**Locating the strain along [1-100] under uniaxial stress at which Ga2SeS (P6_3mc) reaches a target mean nearest-neighbour distance**

Using PBE+D3(BJ) in VASP, we look for the strain along [1-100] under uniaxial stress at which the mean nearest-neighbour distance of Ga2SeS (P6_3mc) equals 2.3934 Å to within 0.0009 Å. Keep in mind that calculations can be run only at -2, -1, 0, +1 and +2 %, so the answer has to be one of these settings.

The first run, at +1 %, gives 2.4098 Å. The result so far is too high, and stretching a crystal usually moves its atoms apart. On that basis the search continues with 0 %, which returns 2.4085 Å.

Still short of the target, though the direction is right. A run at −2 % gives 2.3935 Å. With this result inside the tolerance, the search is complete. It took three runs in total.